The target was a minimum direct gap of 0.537 eV, within 0.060 eV, and the candidates were 9 crystals that contain selenium. I calculated them one at a time with OFR2 in VASP. The table below lists the formation energy of each candidate, taken from earlier calculations.

```
candidate           formation energy (eV/atom)
Ba5Se4S (Immm)                           −2.23
Mg5Se4S (Immm)                           −1.37
Sr2CaSe3 (P-3m1)                         −2.18
MgCd2HgSe4 (I-42m)                       −0.71
BaW2Se6 (C2/m)                           −0.69
Zn6SeS5 (P3m1)                           −0.87
AlCd2AgSe4 (I-42m)                       −0.66
GaCd2AgSe4 (I-42m)                       −0.57
Cd6SeS5 (P3m1)                           −0.72
```

I relied on a trend seen in earlier results for crystals that contain selenium: a higher formation energy mostly came with a smaller minimum direct gap. I started with AlCd2AgSe4, which gave 0.981 eV. Too high, so I moved to a higher formation energy and tried GaCd2AgSe4, whose formation energy is −0.57 eV/atom. The result was 0.586 eV. That was it: GaCd2AgSe4 came out at 0.586 eV, meeting the target of 0.537 eV. The search took two runs.